The aim of this search is to find which of 13 films with (001) faces that contain antimony has a surface energy of 0.50 J/m², within 0.03 J/m². The surface energy is calculated with PBE in VASP for one candidate at a time.

The following table collects the mean nearest-neighbour distance of every candidate, taken from earlier calculations.

| candidate | crystal structure | film | mean nearest-neighbour distance (Å) |
|---|---|---|---|
| Ni3Sn2Sb2(001) | C2/m | 15.5 Å | 2.57 |
| KSbS2(001) | C2/c | 14.8 Å | 2.64 |
| HgSb4(001) | P2_1/c | 9.5 Å | 2.89 |
| NaSb(001) | P2_1/c | 5.6 Å | 3.04 |
| Ru2Sb2TeS(001) | P2_1 | 18.0 Å | 2.48 |
| KSbSe2(001) | P2/c | 12.5 Å | 2.76 |
| PdSb2(001) | Pa-3 | 13.1 Å | 2.66 |
| CdSb4(001) | P2_1/c | 13.6 Å | 2.85 |
| AuSb2(001) | Pa-3 | 6.8 Å | 2.75 |
| In2Ni3Sb2(001) | C2/m | 5.1 Å | 2.54 |
| PdBiSb(001) | P-1 | 6.3 Å | 2.78 |
| LaSb(001) | rock salt | 19.6 Å | 3.24 |
| Cu2Sb(001) | P4/nmm | 12.3 Å | 2.62 |

Earlier results suggest a useful rule for films with (001) faces that contain antimony: where the mean nearest-neighbour distance is larger, the surface energy is mostly lower. The search followed this rule in choosing candidates.

As a starting point, Ru2Sb2TeS(001) is calculated, giving a surface energy of 1.41 J/m². The value exceeds the target, and the search therefore moves to a larger mean nearest-neighbour distance. For NaSb(001), with a mean nearest-neighbour distance of 3.04 Å, the result is 0.18 J/m². The last two results define a straight line that reaches the target at a mean nearest-neighbour distance of about 2.89 Å. Of the candidates not yet calculated, HgSb4(001) (2.89 Å) is closest, and its result is 0.31 J/m². A linear estimate from the two most recent results places the target near a mean nearest-neighbour distance of 2.67 Å. Among the crystals left, PdSb2(001), with 2.66 Å, is closest and yields 0.53 J/m². This crystal is therefore the one that was sought, found after four runs.